## Search of crystals that contain indium for a set value of density

Calculations with PBEsol in GPAW are used to find, among 15 crystals that contain indium, one whose density is 12.4 g/cm³ within 0.3 g/cm³. Candidates are taken one at a time.

Each candidate is listed below together with its mean atomic mass, which is already known.

```
candidate    structure  mean atomic mass (u)
AlInP2              Cm                  50.9
InCuAu2Sn2        Immm                 135.0
AlGa3In2As6       P31m                  76.3
InAu4Sn             C2                 170.2
InCu2             C2/m                  80.6
GaInAg2S4        I-42m                  66.1
In2CuCl3         P-3m1                  66.6
In2BiSbS4         C2/m                  86.1
InSb         rock salt                 118.3
LuIn2Pt         P4/mmm                 149.9
Ga3In2SbAs4         Cm                  86.0
Li2InCd          F-43m                  60.3
AlGaInAs3           Cm                  72.7
InNi3CuAg        P-6m2                  77.1
ScInSiGeO7          P1                  33.9
```

In earlier results for crystals that contain indium, a higher density was mostly found where the mean atomic mass was higher. This relation, limited to crystals that contain indium, is used to select candidates. First, Ga3In2SbAs4 is calculated, giving a density of 5.5 g/cm³. The result is below the target, which points to a crystal with a higher mean atomic mass. InAu4Sn, whose mean atomic mass is 170.2 u, gives 14.6 g/cm³. The last two results, taken on a straight line, point to a mean atomic mass of about 149.8 u. Of those still untried, LuIn2Pt (149.9 u) lies closest, and it gives 12.3 g/cm³. Being within the tolerance, this crystal satisfies the search, and no further candidates are examined.